We want the biaxial strain in the (0001) plane at which the minimum direct gap of MoS2 (P6_3/mmc) comes to 1.88 eV, give or take 0.01 eV, and we are finding it with LDA in FLEUR. All geometries come from an earlier relaxation with PBE+D3(BJ). Runs are only possible at -1.5, -1, -0.5 and 0 %.

At 0 %, the starting point, the result is 1.70 eV.

A value that is too low from the very end of the range narrows things down to one side. Our next run therefore used −1 %, and it returned 1.82 eV.

The linear estimate from the two most recent runs is about −1.50 %, so we went to the nearest available setting, −1.5 %. That gives 1.88 eV.

This is close enough to the target of 1.88 eV, and we stop after three runs.